# Locating the biaxial strain in the (010) plane that gives Zn4S3O (Cm) a chosen in-plane stress

For Zn4S3O (Cm), the question is which biaxial strain in the (010) plane gives an in-plane stress of -3.078 GPa, to within 0.300 GPa. It is answered with PBEsol calculations in GPAW. Calculations are restricted to -2.4, -1.2, +1.2 and +2.4 %, with no values in between.

The first run, at +2.4 %, gives 3.478 GPa. Because more stretching needs more tensile stress, a value that is too high points towards -1.2 %. That setting yields -1.668 GPa. By a linear estimate the target lies at about -2.2 %. The nearest setting is -2.4 %, and it returns -3.206 GPa. This is within the tolerance, so the search ends.